Screening crystals with the half-Heusler structure for a target longitudinal speed of sound

Calculations with LDA in GPAW were made one candidate at a time to find which of 10 crystals with the half-Heusler structure had a longitudinal speed of sound of 2.62 km/s, with a tolerance of 0.10 km/s. The table below lists the mean atomic mass of the candidates, which was known before the search began.

| candidate | mean atomic mass (u) |
|---|---|
| ScPdSb | 91.0 |
| LuHgSn | 164.8 |
| LiHgP | 79.5 |
| ScRhS | 60.0 |
| YCdPb | 136.2 |
| TiRhAs | 75.2 |
| ZrAlAu | 105.1 |
| ScPtSb | 120.6 |
| HfAlAu | 134.1 |
| HfNiGe | 103.3 |

In choosing among the candidates, use was made of earlier results for crystals with the half-Heusler structure: those with a higher mean atomic mass had mostly shown a lower longitudinal speed of sound. The first crystal calculated was HfAlAu. Its longitudinal speed of sound came out at 4.52 km/s. The value lay above the target. The next candidate therefore had a higher mean atomic mass: LuHgSn, with 164.8 u, which gave 2.60 km/s. It was thus the crystal that had been looked for, with a result matching the target of 2.62 km/s.